The aim is a lattice parameter a of 4.0172 Å for Sr2ZrNbO6 (P4/mmm), within 0.0030 Å, by changing the pressure. Each setting was calculated with LDA, using SIESTA 5.4.2. One thing to be aware of is that the setting cannot be varied freely. Runs are possible at 0, 2, 4 and 8 GPa and at no other values.

The first run, at 8 GPa, gives 3.9913 Å.

The current result is too low, and pressure usually shortens the lattice parameters. Putting those two together, the next setting to try was 4 GPa. It gave 4.0161 Å. That is within the tolerance, so the search stops here.